# Screening films that contain oxygen for a target ionisation energy

This workflow searches 10 films that contain oxygen for one whose ionisation energy equals 4.412 eV to within 0.100 eV, calculating candidates one after another with PBE+U in SIESTA 5.4.2. These calculations start from structures relaxed in a preceding step with PBEsol. Each candidate's band gap has been calculated before, and the table below summarizes these results.

```
candidate        crystal structure                    film  band gap (eV)
NaCoO2(11-20)                 R-3m                   8.7 Å            0.8
ScIn2Cu3O6(010)               C2/m                  14.8 Å            0.8
TiGeO4(010)                   Cmmm                   6.4 Å            2.2
Li2FeCoO4(010)                C2/m                   4.2 Å            0.2
LiCoO2(11-20)               P6_3mc                   5.6 Å            0.6
ZrTiO4(010)                 P2_1/m                   7.7 Å            4.0
VTlO3(010)                    Pbcm                  21.9 Å            2.8
AlCoO3(11-20)                  R-3                   9.6 Å            0.7
Sr2ZrTiO6(100)                I4/m                  11.2 Å            3.2
Ti5S2O8(001)                     –  12 Å, S at the surface            1.2
```

The choice is guided by earlier results for films that contain oxygen, where the ionisation energy is mostly higher when the band gap is larger.

The search starts with AlCoO3(11-20), and the calculation gives 6.257 eV.

This is too high, so the next candidate should have a smaller band gap. The choice is Li2FeCoO4(010), whose band gap is 0.2 eV, and it gives 4.450 eV.

This crystal satisfies the target within the tolerance, which ends the search after two runs.